Target: an ionisation energy of 4.97 eV for CrMoGe2Te6 (single layer), with a tolerance of 0.01 eV. We vary the biaxial strain in its plane and calculate each case with PBEsol in SIESTA. Structure relaxation was done first, with PBE, and the values here build on those structures. Any run has to use one of -1, 0, +1 and +2 %. Settings in between are not available.

The first run, at 0 %, gives 5.03 eV.

This is above the target, and one run is not enough to know which way to move. At +1 % the result is 5.06 eV.

We stepped the wrong way, so we turn around to −1 %. The result is 4.97 eV.

That lands within the tolerance around the target 4.97 eV, and we stop.

Here are all of those runs together, in the order we ran them.

```
strain (%)  ionisation energy (eV)
0                             5.03
1                             5.06
−1                            4.97
```